# Finding the pressure that gives Li2P3 (C2/m) a specified mean nearest-neighbour distance

This problem asks for the pressure that brings the mean nearest-neighbour distance of Li2P3 (C2/m) to 2.206 Å, within 0.003 Å. Each run is a PBE+D3(BJ) calculation in VASP. Calculations can be carried out only at the following settings: 0, 1.5, 3, 4.5 and 6 GPa.

A first run is made at 0 GPa. It gives 2.262 Å. The result so far is too high, and since pressure usually brings the atoms closer together, the setting 3 GPa is the appropriate next step. It gives 2.228 Å.

A straight line through the last two runs reaches the target at about 4.9 GPa. The nearest available setting is 4.5 GPa, which gives 2.214 Å. Taking the last two runs and assuming a straight line, the target is expected near 5.4 GPa. The nearest possible setting is 6 GPa, and it gives 2.201 Å. Neither 4.5 GPa nor 6 GPa gives a result within the tolerance, although the target of 2.206 Å lies between them and they are neighbours among the available settings. The nearer one is 6 GPa, with 2.201 Å. By linear interpolation, the target would be reached at about 5.4 GPa.

For reference, all runs are collected in the following table in the sequence in which they were made.

```
pressure (GPa),mean nearest-neighbour distance (Å)
0,2.262
3,2.228
4.5,2.214
6,2.201
```